Locating a crystal of required minimum direct gap among crystals that contain zinc

The task is to find, among 10 crystals that contain zinc, one with a minimum direct gap of 1.2 eV ± 0.1 eV. The candidates are calculated one after another with WC in SIESTA 5.4.2. The crystal structures were relaxed beforehand with PBE. The search is guided by the mean atomic mass, which is known for all candidates:

| candidate | mean atomic mass (u) |
|---|---|
| Mg6ZnSe7 (R-3m) | 55 |
| MgZn3S4 (P3m1) | 44 |
| Mg6ZnO7 (R-3m) | 23 |
| Ca4ZnO5 (I4/mmm) | 31 |
| ZnCdTe2 (P3m1) | 108 |
| ZnCdC2O6 (R-3) | 30 |
| MgZnCd2Se4 (I-4) | 79 |
| Zn2CdSnO4 (Amm2) | 53 |
| La2Ti3ZnO10 (I-4m2) | 40 |
| ScZnAlC2 (P-4m2) | 32 |

For crystals that contain zinc, earlier results suggest that a higher mean atomic mass usually comes with a smaller minimum direct gap, so the choice follows that trend. First, Mg6ZnO7 is calculated, with a minimum direct gap of 3.3 eV. The value is too high. Moving to a higher mean atomic mass, we calculate MgZnCd2Se4, whose mean atomic mass is 79 u, and obtain 1.1 eV. This crystal is the one sought, and the search ends.